The question was at which pressure the density of TiAlSb2O6 (Pmm2) reaches 5.969 g/cm³, within 0.020 g/cm³. We answered it with PBEsol calculations in VASP 6.6.1. Calculations could be set up at 0, 2.5, 5 and 7.5 GPa and at no other settings.

Starting at 0 GPa, we obtained 5.680 g/cm³. Because pressure raises the density and the last result was too low, the next setting followed directly: 5 GPa. Its run gave 5.968 g/cm³. The run at 5 GPa gave 5.968 g/cm³, which met the target of 5.969 g/cm³. The search took two runs.